## Finding a crystal with a chosen minimum direct gap among crystals that contain magnesium

Calculations with PBEsol in FLEUR are made for one candidate after another, to find which of 11 crystals that contain magnesium has a minimum direct gap of 3.335 eV within 0.100 eV. Structural relaxation had been carried out earlier with PBE, not with the method of these calculations.

The following table lists the mean atomic mass of each candidate, which is already known.

| candidate | structure | mean atomic mass (u) |
|---|---|---|
| MgO | zinc blende | 20.15 |
| CaMg2Sb2 | P-3m1 | 66.44 |
| MgPb2Se2S | P-3m1 | 104.78 |
| MgZnAl4O8 | F-43m | 23.26 |
| Mg2Zn3O5 | R3m | 32.47 |
| MgCd2Se2S | P-3m1 | 73.19 |
| Mg3P2 | Pn-3m | 26.97 |
| SrMg2N2 | P-3m1 | 32.85 |
| NaMgSb | P4/nmm | 56.35 |
| MgHgS2 | R3m | 72.25 |
| MgCdPb2O6 | R3 | 64.71 |

Among crystals that contain magnesium, a higher mean atomic mass has in earlier results mostly gone with a smaller minimum direct gap. The search makes use of this. The search begins with Mg2Zn3O5. Its minimum direct gap is calculated as 1.240 eV. This is too low, so a crystal with a lower mean atomic mass is taken next: MgO, whose mean atomic mass is 20.15 u. It gives 3.376 eV. The crystal therefore meets the requirement, and the search stops after two runs.